Searching films that contain tin for a chosen surface energy

Among 8 films that contain tin, we looked for one with a surface energy of 1.55 J/m², allowing 0.04 J/m², and evaluated the candidates one by one with PBEsol in the unnamed plane-wave code. Earlier calculations give the mean nearest-neighbour distance of each candidate, listed below.

| candidate | crystal structure | film | mean nearest-neighbour distance (Å) |
|---|---|---|---|
| VCo2Sn(110) | Heusler | 4.2 Å | 2.336 |
| SnPb4Se5(11-20) | R-3m | 6.4 Å | 2.811 |
| Ni3Sn3Bi(010) | Cm | 4.1 Å | 2.524 |
| AuSn2Sb2(010) | Aea2 | 6.6 Å | 2.736 |
| Cu2AgSn(100) | Pmn2_1 | 6.7 Å | 2.669 |
| Sn4Pb(100) | I-4m2 | 4.7 Å | 2.972 |
| CoCuSn4(101) | P4/mmm | 14.4 Å | 2.647 |
| SnO2(001) | Pbcn | 7.9 Å | 2.020 |

In earlier results for films that contain tin, the surface energy was mostly lower where the mean nearest-neighbour distance was larger. The search uses this as a guide.

We started with Ni3Sn3Bi(010), which gives 1.01 J/m². This is too low, so we turned to a crystal with a smaller mean nearest-neighbour distance: VCo2Sn(110), whose mean nearest-neighbour distance is 2.336 Å, gives 1.54 J/m². The result falls within the tolerance, so this is the crystal the search was looking for.